**Pressure required for a target Poisson's ratio in SrO (rock salt)**

This memo describes a search for the pressure at which SrO (rock salt) has a Poisson's ratio of 0.2788, within 0.0020. Each run is a calculation with PBEsol in VASP 6.6.1. The available settings are limited to 0, 3, 6, 9 and 12 GPa, and no runs are possible between or beyond them.

A first run at 0 GPa gives 0.2384. The starting setting sat at the edge of what is available, and the value it produced is too low. That leaves only settings on one side. Running 3 GPa next gives 0.2532. A linear estimate from the last two runs puts the target at about 8.2 GPa. We run the nearest available setting, 9 GPa, and get 0.2778. This meets the target: at 9 GPa, the value is 0.2778. In total, three runs were needed.